The search looks among 12 crystals of space group R3c for one with a lattice parameter a of 5.17 Å, within 0.02 Å. Candidates are calculated one by one with vdW-DF-C09 in SIESTA. The table lists the known mean atomic mass of every candidate.

| candidate | mean atomic mass (u) |
|---|---|
| LaBiO3 | 79.2 |
| LiTaO3 | 47.2 |
| RuBiO3 | 71.6 |
| LiNbO3 | 29.6 |
| ScGaO3 | 32.5 |
| ScAlO3 | 24.0 |
| TaAgO3 | 67.4 |
| ScBiO3 | 60.4 |
| LuAlO3 | 50.0 |
| BiFeO3 | 62.6 |
| NaNbO3 | 32.8 |
| AlBiO3 | 56.8 |

The choice among crystals of space group R3c is guided by earlier results. Within crystals of space group R3c, a higher mean atomic mass mostly comes with a larger lattice parameter a.

First, LuAlO3 is calculated: 5.24 Å. Since the value is above the target, LiTaO3 is chosen for its lower mean atomic mass of 47.2 u. Its result is 5.16 Å. This crystal satisfies the target, and no further candidates are needed.